Pressure needed for a target band gap in H2C3S2 (P2_1/c)

Goal: find the pressure at which H2C3S2 (P2_1/c) has a band gap of 2.03 eV, within 0.03 eV. We use HSE06+D3(BJ) calculations in VASP 6.6.1. The crystal structures were relaxed with r2SCAN+D3(BJ) before these calculations. Values are available at 0, 1.5, 3, 4.5 and 6 GPa. Other settings have no entries.

The first run, at 0 GPa, gives 2.22 eV.

At the end setting of the first run, the value was too high. So the search can only move one way. 1.5 GPa comes next, with a result of 2.02 eV.

This is close enough to 2.03 eV. The search is complete.